**Screening crystals that contain platinum by volume per atom**

Our target is a volume per atom of 9.4 Å³, with a tolerance of 0.4 Å³, somewhere among 16 crystals that contain platinum. We calculate the candidates one by one with PBE+U in VASP. We already have the mean atomic mass for all candidates, as listed here.

```json
[
  {"candidate": "GdPt3B", "structure": "P6/mmm", "mean atomic mass (u)": 150.66},
  {"candidate": "GdGaIn5Pt3", "structure": "Pmmn", "mean atomic mass (u)": 138.63},
  {"candidate": "Gd3Au7Pt4", "structure": "Pnnm", "mean atomic mass (u)": 187.92},
  {"candidate": "Nd2NiPtO6", "structure": "P2_1/c", "mean atomic mass (u)": 63.82},
  {"candidate": "FePtBO4", "structure": "Pnma", "mean atomic mass (u)": 46.53},
  {"candidate": "KMnPtF5", "structure": "Imma", "mean atomic mass (u)": 48.01},
  {"candidate": "Sm2NiPtO6", "structure": "P2_1/c", "mean atomic mass (u)": 65.05},
  {"candidate": "Gd2NiPtO6", "structure": "P2_1/c", "mean atomic mass (u)": 66.43},
  {"candidate": "Eu2Sc2Pt7Si2", "structure": "Pbam", "mean atomic mass (u)": 139.66},
  {"candidate": "GdHgPt", "structure": "Pnma", "mean atomic mass (u)": 184.31},
  {"candidate": "EuIn2Tl2Pt4", "structure": "P6_3/mmc", "mean atomic mass (u)": 174.52},
  {"candidate": "GdPt2SiGe", "structure": "P4/nmm", "mean atomic mass (u)": 129.62},
  {"candidate": "Gd2Al12Pt", "structure": "P4/nbm", "mean atomic mass (u)": 55.56},
  {"candidate": "CrPtB2O6", "structure": "R-3", "mean atomic mass (u)": 36.47},
  {"candidate": "EuPt2Bi2", "structure": "P4/nmm", "mean atomic mass (u)": 192.02},
  {"candidate": "EuGa4Pt4", "structure": "P6_3/mmc", "mean atomic mass (u)": 134.57}
]
```

The search is guided by a trend seen in earlier results for crystals that contain platinum. Those with a higher mean atomic mass mostly also have a larger volume per atom.

1. The search begins with EuGa4Pt4, whose volume per atom is 19.1 Å³.
2. Too high, so we choose a lower mean atomic mass. The next candidate is CrPtB2O6 (36.47 u), which gives 9.6 Å³.

Since this matches 9.4 Å³ within the tolerance, the search ends with this crystal.